The question is which of 15 crystals of space group I-4m2 has a formation energy of -0.880 eV/atom, within 0.100 eV/atom. It is answered by calculating the formation energy of the candidates one by one, with PBEsol in VASP 6.6.1.

From earlier calculations, the mean nearest-neighbour distance is already available for every candidate. These values are shown below.

| candidate | mean nearest-neighbour distance (Å) |
|---|---|
| AlGa3In4Sb8 | 2.7067 |
| Al2InSb3 | 2.6997 |
| Al2InBi3 | 2.7814 |
| NiPtSi | 2.3745 |
| MgCo4O5 | 1.9137 |
| MgScS2I | 2.5481 |
| Li2InSbSe4 | 2.7655 |
| ScTaSi2O8 | 1.7040 |
| CsRbOs4O12 | 2.0359 |
| SmGa2FeNi | 2.5180 |
| AlGa2PN2 | 2.0170 |
| YCoAgB2 | 2.1772 |
| Lu2AsPO8 | 1.7270 |
| AlIn6As7 | 2.6017 |
| MgCu4O5 | 1.9324 |

From earlier results it is known that, for crystals of space group I-4m2, the formation energy is mostly higher when the mean nearest-neighbour distance is larger. This rule, which is limited to crystals of space group I-4m2, is followed here.

The search is started with AlIn6As7. Its formation energy comes out as -0.221 eV/atom.

This result is too high, so a crystal with a smaller mean nearest-neighbour distance is chosen next: NiPtSi, whose mean nearest-neighbour distance is 2.3745 Å. It gives -0.633 eV/atom.

From the last two results, a straight line suggests a mean nearest-neighbour distance of about 2.2383 Å. The candidate closest to this is YCoAgB2, with 2.1772 Å, and a value of -0.127 eV/atom is found.

With YCoAgB2, the search has moved away from the target, contrary to the rule of thumb. Mean nearest-neighbour distance is thus only a rough guide, and further candidates are tried. A smaller mean nearest-neighbour distance should bring the value down, so MgCu4O5 is chosen, with 1.9324 Å. Its result is -0.902 eV/atom.

With this crystal the target is reached, so no further candidates need to be calculated.